This section asks which share of Si replaced by Sn gives Si3GeO8 (P3) a formation energy of −2.01 eV/atom, within 0.05 eV/atom. Each run is a PBE calculation in GPAW 26.7.0. Runs are only possible at the following settings: 0, 33.3, 66.7 and 100 %.

The first run, at 100 %, gives −1.35 eV/atom. With the first run already at an end of the range and its value too high, there was just one direction left to go. Moving that way to 33.3 % gave −2.04 eV/atom. With the result inside the tolerance around the target of −2.01 eV/atom, the search is complete.